Question: at which strain along [0001] under uniaxial stress does the minimum direct gap of AlInCu2O4 (P-3m1) reach 1.293 eV, within 0.005 eV? We answer it with calculations using PBE in GPAW. The available settings are -1.5, -1, -0.5 and 0 %. There are no runs at any other setting.

Starting point: 0 %, which gives 1.258 eV. We started at one end of the settings and landed too low. So the search continues on the only side left, with -1 %, giving 1.327 eV. Draw a straight line through the last two points: it hits the target near -0.51 %. We take -0.5 %, the closest setting, and get 1.292 eV. This lies within the tolerance of the target, and the search is done.